Calculations with PBEsol in VASP were used to locate the biaxial strain in the (100) plane at which the minimum direct gap of TaPb2BiO6 (Amm2) came to 1.950 eV, within 0.040 eV. Only the settings -3, -1.5, 0, +1.5 and +3 % were available for the calculations.

The search began at 0 %, which gave 1.785 eV.
The value so far was too low, so a second calculation was performed at +1.5 % to determine the direction. This gave 1.970 eV.
This value fell within the tolerance, so the search was concluded after two runs.